## Screening crystals that contain nickel for a chosen density

Which of 15 crystals that contain nickel has a density of 12.11 g/cm³, within 0.30 g/cm³? I calculated the density with LDA in GPAW 26.7.0, one candidate at a time. The known mean atomic mass of the candidates is as follows.

| candidate | structure | mean atomic mass (u) |
|---|---|---|
| Al2Ni | P-3m1 | 37.55 |
| ZrZnNi4 | F-43m | 65.23 |
| Al2NiRu | P4/mmm | 53.43 |
| Mn4Ni3Pd | Im-3m | 62.78 |
| NiRh2 | P-3m1 | 88.17 |
| Co3NiSi8 | Cmmm | 38.35 |
| CoNiRu2 | P-6m2 | 79.94 |
| CoNi3Si3Ge | Pm | 48.99 |
| NiPdSiGe | Pmc2_1 | 66.46 |
| Al2Ni | I4/mmm | 37.55 |
| TaCoNiSi | P4mm | 81.67 |
| LuNi2 | cubic Laves | 97.45 |
| HfNiSi | half-Heusler | 88.42 |
| Ni3Pt | Cu3Au type | 92.79 |
| CoNiRuSi6 | Imm2 | 43.02 |

For crystals that contain nickel, earlier results indicate that a higher mean atomic mass mostly goes with a higher density, and I chose the candidates with this in mind. A first run for Al2Ni (P-3m1) gives 4.74 g/cm³. Too low, so I looked for a higher mean atomic mass and took HfNiSi (88.42 u). The result is 9.62 g/cm³. Since the result is too low, the next candidate has a higher mean atomic mass. I chose LuNi2 (97.45 u), which gives 11.95 g/cm³. This is the crystal sought, with a value that matches 12.11 g/cm³ within the tolerance.